Here we search for the biaxial strain in the (001) plane that gives AlCo (CsCl type) a maximum zone-centre phonon frequency without LO shift of 319.4 cm⁻¹, to within 1.0 cm⁻¹. The calculations are done with PET-OMat-S, using UPET 0.3.1. To answer this, we work with a short list of settings: -2, -1, 0, +1 and +2 %. No other settings can be used for the runs.

As a starting point we choose 0 %, and the calculation gives 326.1 cm⁻¹. The result is higher than we want, but one run cannot tell us the direction to take. We therefore make a second run at +1 %, which gives 319.8 cm⁻¹. We have reached 319.4 cm⁻¹ within the tolerance, and the search ends here.